# Matching a desired effective electron mass among crystals that contain vanadium

Which of 8 crystals that contain vanadium has an effective electron mass of 1.984 mₑ, within 0.020 mₑ? To find out, the effective electron mass is calculated with LDA in GPAW 26.7.0, one candidate at a time.

Earlier calculations already provide the band gap of each candidate, listed in the table below.

| candidate | band gap (eV) |
|---|---|
| Lu2VAsO8 (I-4m2) | 3.56 |
| LuYV2O8 (I-4m2) | 2.95 |
| V2CdHgO7 (C2) | 1.97 |
| LuVO4 (I4_1/amd) | 2.95 |
| VCoSi (half-Heusler) | 0.51 |
| LaLuV2O8 (I-4m2) | 2.94 |
| Lu2VPO8 (I-4m2) | 3.23 |
| LaYV2O8 (I-4m2) | 2.98 |

Among crystals that contain vanadium, the band gap and the effective electron mass tend to rise together in earlier results, so a larger band gap points to a larger effective electron mass. This helps decide where to look.

The calculation begins with V2CdHgO7 and returns 1.303 mₑ. The result falls short, which calls for a crystal with a larger band gap. The choice falls on Lu2VPO8, at 3.23 eV, and the calculation gives 1.614 mₑ. Since the value is below the target, the search moves to a crystal with a larger band gap, namely Lu2VAsO8 (3.56 eV), which gives 1.978 mₑ. This is within the tolerance of the target value, so this crystal is the answer.